### Determination of the biaxial strain in the (001) plane that gives ZnBeTe2 (P-4m2) a specified in-plane stress

The aim is to determine at which biaxial strain in the (001) plane the in-plane stress of ZnBeTe2 (P-4m2) reaches 0.517 GPa, within 0.100 GPa. This is addressed with calculations at the WC level in GPAW. Calculations are available only at -1.5, -0.75, +0.75 and +1.5 %.

At −0.75 %, the starting point, the calculation gives −0.697 GPa.
Because more stretching needs more tensile stress, a value that is too low points to +0.75 % as the next setting. This run gives 0.567 GPa.
This satisfies the tolerance. The search therefore ends, having required two runs in total.
If interpolated between the runs, a value of exactly 0.517 GPa is obtained at approximately +0.691 %.